The goal is a Fermi velocity of 3.16 ×10⁵ m/s for CuPd (CsCl type), within 0.01 ×10⁵ m/s, by adjusting the biaxial strain in the (111) plane. The runs below were done with TM in VASP. Runs can be set up at -1.5, -1, -0.5 and 0 %, but not at any setting other than these.

A first run at 0 % comes out at 3.13 ×10⁵ m/s. The first run used a setting at one end of the range, and its value came out too low. That leaves only the settings on one side, so the next run uses −1 %. It gives 3.20 ×10⁵ m/s. A straight line through the last two runs reaches the target at about −0.43 %. The nearest available setting is −0.5 %, which gives 3.15 ×10⁵ m/s. This result is close enough to 3.16 ×10⁵ m/s, and the search ends after three runs.